**Strain along [001] under uniaxial stress as a route to a target transverse strain in Bi2SeO2 (I4/mmm)**

Task: find the strain along [001] under uniaxial stress that gives Bi2SeO2 (I4/mmm) a transverse strain of 0.285 %, within 0.030 %. The answer comes from PBEsol calculations done in SIESTA. Runs can only be done at -1.5, -0.75, +0.75 and +1.5 %.

At -0.75 %, the first value is 0.147 %. So far the result is too low. It is known that a crystal that is stretched in one direction usually shrinks across it. This points to -1.5 % as the next setting, which gives 0.301 %. That meets the target within the tolerance, so the search finishes with two runs. If one interpolates between the runs, exactly 0.285 % falls at about -1.422 %.